At which strain along [010] under uniaxial stress does the density of Zr3Hf5N8 (Cm) reach 11.68 g/cm³, within 0.01 g/cm³? Calculations with PBEsol in VASP answer this. Calculations are available only at the following settings: -3, -2, -1 and 0 %.

At 0 %, the result is 11.53 g/cm³. The value so far is too low. Since stretching a crystal usually lowers its density, the next run moves to −1 %, which gives 11.58 g/cm³. The last two runs, joined by a straight line, point to about −3.0 %. The run at −3 %, the nearest setting, gives 11.68 g/cm³. The target is reached at −3 %, with 11.68 g/cm³, after three runs.